Task for LiNbO2 (P6_3/mmc): tune the biaxial strain in the (11-20) plane until the in-plane stress hits 5.4 GPa, within 0.6 GPa. All runs use PET-MAD-S 1.6 in UPET 0.3.1. We can run the calculations only at -2, -1, +1 and +2 %.

Starting point -1 %. Result: -3.1 GPa. The value so far is too low. Since more stretching needs more tensile stress, the next run moves to +1 %, which gives 2.9 GPa. From the last two runs a straight line gives roughly +1.8 %. We take +2 % as the nearest setting. Result: 5.6 GPa. The result falls within the tolerance, and the search ends.